For LiC6 (P6/mmm), we look for the strain along [0001] under uniaxial stress at which the volume per atom comes to 8.36 Å³, allowing 0.01 Å³ either way. We use GFN1-xTB in tblite 0.8.0 for each calculation. Only the settings -1.6, -0.8, 0, +0.8 and +1.6 % can be used for the runs, so we have to pick from this list.

We start at 0 % and get 8.51 Å³. The value so far is too high. Since stretching a crystal usually gives it more volume, the next run uses -1.6 %, and it gives 8.35 Å³.

Good, that lies within the tolerance of the target value. The search ends here. Between the runs, the value should pass 8.36 Å³ at about -1.500 %, if we interpolate.